A maximum zone-centre phonon frequency without LO shift of 529.24 cm⁻¹ is wanted, within 20.00 cm⁻¹. The candidates are 14 crystals that contain zinc. Each is calculated in turn, with PBE+D3(BJ) in GPAW 26.7.0. Earlier work provides volume per atom for each candidate, as listed in the following table.

```
candidate         volume per atom (Å³)
ZnSe (P6_222)                   20.321
ZnHgBiI (P3m1)                  35.433
ZnCdSe2 (P3m1)                  25.396
ZnAg (CsCl type)                15.235
ZnGeN2 (R3m)                    11.710
ZnTe (P6_222)                   25.156
MgZnAsCl (P3m1)                 23.993
ZnHgSe2 (P3m1)                  25.857
ZnSn3O4 (Pmm2)                  17.203
ZnCdAsBr (R3m)                  28.491
Zn2IN (P3m1)                    19.530
ZnCd2I6 (P-3m1)                 34.197
ZnBeTeSe (P3m1)                 22.133
Zn2PI (R3m)                     25.132
```

The choice is guided by earlier results for crystals that contain zinc. In these, a larger volume per atom mostly went with a lower maximum zone-centre phonon frequency without LO shift.

For MgZnAsCl, taken first, a maximum zone-centre phonon frequency without LO shift of 305.94 cm⁻¹ is found. Too low a value is found. Next comes ZnSn3O4, whose volume per atom is smaller, at 17.203 Å³. The result is 533.07 cm⁻¹. This crystal is accordingly the one looked for, and no further crystals are examined.